### Selecting from crystals of space group P4mm by elastic constant C12

The task: find, among 9 crystals of space group P4mm, a crystal whose elastic constant C12 equals 40.25 GPa to within 3.00 GPa. MACE-MPA-0 calculations in MACE 0.3.16 handle one candidate at a time.

Earlier calculations supply the volume per atom for all candidates. We list them in the table below.

```
candidate	volume per atom (Å³)
Al3NiIrRu	13.1
Mn2AlGaIn2	18.0
Mn2Cu2SbAs	16.1
NiCu2Ag	13.3
FeBiSO2	16.8
NaLiFe2P2	15.1
FeCu3Sb2	16.0
Fe3CoNiPt	12.5
ScCoBC	10.6
```

To choose candidates, we use a trend from earlier results: among crystals of space group P4mm, a larger volume per atom mostly comes with a lower elastic constant C12.

A first calculation for Al3NiIrRu yields 137.23 GPa. The value lies above the target, so the next candidate has a larger volume per atom: FeBiSO2 at 16.8 Å³, giving 91.51 GPa. The result exceeds the target. Next comes Mn2AlGaIn2, whose volume per atom is larger at 18.0 Å³, and it yields 40.63 GPa. With this the target 40.25 GPa is reached, and this crystal is our answer. The search uses three runs.